This protocol describes a search through 12 crystals of four elements for a minimum direct gap of 6.536 eV, within 0.200 eV. The candidates are calculated one by one with VASP 6.6.1 at the r2SCAN0 level. The crystal structures had been relaxed with PBEsol before these calculations.

Before the search, the mean atomic mass of each candidate is available. The values are these:

```
candidate           mean atomic mass (u)
Al6Sb2AsP3 (Pm)                       48
LaScSi2O7 (C2)                        32
ZrHfTi2O8 (P2)                        41
K6CuAuO2 (P-6m2)                      53
ZrHfSiO6 (P2)                         44
Sc2AlGaO6 (P-6m2)                     28
NaLaHf2O6 (P4/mmm)                    61
MgZn2CdO4 (P3m1)                      41
Rb6CuAuO2 (P-6m2)                     81
TaCu3As2I2 (Cmm2)                     97
SrTiBi2O6 (R32)                       65
Ca2HfSnO6 (Amm2)                      47
```

Earlier results for crystals of four elements show that those with a higher mean atomic mass mostly have a smaller minimum direct gap. This guides the choice of the next candidate.

The first calculation, for K6CuAuO2, gives 2.803 eV.

We are below the target and go to a lower mean atomic mass: the calculation for Sc2AlGaO6, with a mean atomic mass of 28 u, yields 6.349 eV.

This crystal is therefore the one we were looking for, and the search ends after two runs.